At which biaxial strain in the (010) plane does the strain normal to the plane of Ti3GeO8 (Cmmm) come to -0.890 %, within 0.100 %? Calculations with rigid-ion Morse in LAMMPS 22 Jul 2025 answer the question. The data set contains runs at -2.4, -1.2, +1.2 and +2.4 % only.

The search begins at +1.2 %, which gives -0.647 %. Because the value is too high and a crystal that is stretched in a plane usually gets thinner across it, the search chooses +2.4 % next. That run returns -1.248 %. No setting meets the target. The results at +1.2 % and +2.4 %, two neighbouring settings, bracket -0.890 %, but neither lies within the tolerance. The closest is +1.2 %, with -0.647 %, and a straight line between the two results reaches the target at about +1.7 %.